We have 14 crystals that contain lutetium, and we want to find one with a minimum direct gap of 1.796 eV, within 0.200 eV. The minimum direct gap is calculated with PBEsol in SIESTA 5.4.2, one candidate at a time. For each candidate, the mean nearest-neighbour distance is already known from earlier calculations. The table that follows lists them.

| candidate | mean nearest-neighbour distance (Å) |
|---|---|
| LuYSi2O7 (C2) | 1.74 |
| LuYAl2O6 (Imm2) | 1.95 |
| Lu2ScGaO6 (P-6m2) | 2.04 |
| LuTaO4 (P-4m2) | 2.07 |
| LuMgScO4 (I4mm) | 1.93 |
| LuScTa2Se8 (Cm) | 2.51 |
| LuTa2AlSe8 (Cm) | 2.45 |
| LuYSe2F2 (R-3m) | 2.55 |
| LuGaO3 (Imm2) | 2.00 |
| LiLuO2 (R-3m) | 2.24 |
| LuGa2InO6 (P-3m1) | 2.00 |
| La2LuScO6 (Pm) | 2.13 |
| Lu2Se3 (Immm) | 2.77 |
| La2LuYO6 (Pm) | 2.26 |

Earlier results for crystals that contain lutetium show that those with a larger mean nearest-neighbour distance mostly have a smaller minimum direct gap. We can use this to guide our choice among the candidates.

We start with LuYSe2F2, whose minimum direct gap comes out as 2.602 eV. To bring the value down, a crystal with a larger mean nearest-neighbour distance is needed. Lu2Se3, with a mean nearest-neighbour distance of 2.77 Å, gives 1.675 eV. That is within the tolerance, which means we have found the crystal we wanted.